PtIrRuMo3 (Amm2): the pressure required for a specified mean nearest-neighbour distance

The question addressed here was at which pressure the mean nearest-neighbour distance of PtIrRuMo3 (Amm2) would equal 2.678 Å to within 0.002 Å. It was answered with PET-OMAD-S calculations in UPET 0.3.1. The grid of settings comprised 0, 4, 8, 12 and 16 GPa only.

Starting at 0 GPa, we obtained 2.714 Å. Because pressure usually brings the atoms closer together, and the result up to that point was too high, 4 GPa was chosen next. It gave 2.701 Å. From the last two points, a linear estimate put the target at roughly 11.1 GPa. The closest setting, 12 GPa, was used next and gave 2.678 Å. This was within the tolerance, and the search ended.